It is asked at which biaxial strain in the (010) plane the density of Si3GeO8 (P2/m) reaches 4.93 g/cm³, within 0.01 g/cm³. The question is answered by calculations with PBEsol in the unnamed plane-wave code. The settings open to calculation are restricted to -2, -1, 0, +1 and +2 %.

The first run, at 0 %, gives 4.79 g/cm³. The value obtained so far is too low. Since stretching a crystal usually lowers its density, the next run is made at −2 %, which gives 4.93 g/cm³. The tolerance is thereby met, and no further runs are needed.